For Th2BrN2Cl (P2_1/m), the density depends on the biaxial strain in the (001) plane. Using r2SCAN+rVV10 in the unnamed code, we search for the biaxial strain in the (001) plane that gives 8.520 g/cm³, within 0.030 g/cm³. Consider only -3, -1.5, 0, +1.5 and +3 %, since runs at any other setting are not possible here.

A first calculation at 0 % gives 8.349 g/cm³. The current result is too low. It is known that stretching a crystal usually lowers its density. The search therefore moves to −3 %, which gives 8.688 g/cm³.

A straight line through the last two runs reaches the target at about −1.5 %. The nearest available setting is −1.5 %, which gives 8.519 g/cm³. This meets the target of 8.520 g/cm³ within the tolerance. The search ends after three runs.